## Matching a set effective electron mass within crystals of four elements

One candidate at a time, the effective electron mass of 10 crystals of four elements is calculated with PBE in GPAW until one comes to 0.420 mₑ, within 0.050 mₑ.

The table lists the band gap of every candidate, taken from earlier calculations.

```
candidate,band gap (eV)
ZnCdSn2O4 (Pm),0.69
LaYAl2O6 (P4/mmm),3.14
Mg2Zn2HF7 (Cm),4.66
Na2Ag2BrCl3 (Pmm2),2.16
CaPbB4C4 (I422),0.30
Ca2ZrTiO6 (Amm2),3.02
SrHfAl2O6 (Imm2),4.03
BeCdHgTe3 (P3m1),0.42
Al2GaSb2As (I-4m2),0.37
Zn5PbSe3S3 (P3m1),0.76
```

Among crystals of four elements, a larger band gap mostly goes with a larger effective electron mass, according to earlier results. The search uses this.

Starting with BeCdHgTe3 gives an effective electron mass of 0.054 mₑ. The result falls short of the target. Next is a crystal with a larger band gap, Na2Ag2BrCl3 (2.16 eV), which gives 0.338 mₑ. The straight line through the last two results reaches the target at a band gap of about 2.66 eV, and Ca2ZrTiO6 (3.02 eV) is closest among those left. It gives 1.011 mₑ. Outcome: none. Interval for the band gap, from the results and the search rule: 2.16 eV to 3.02 eV. Untried candidates in that interval: none. Closest result: Na2Ag2BrCl3, 0.338 mₑ.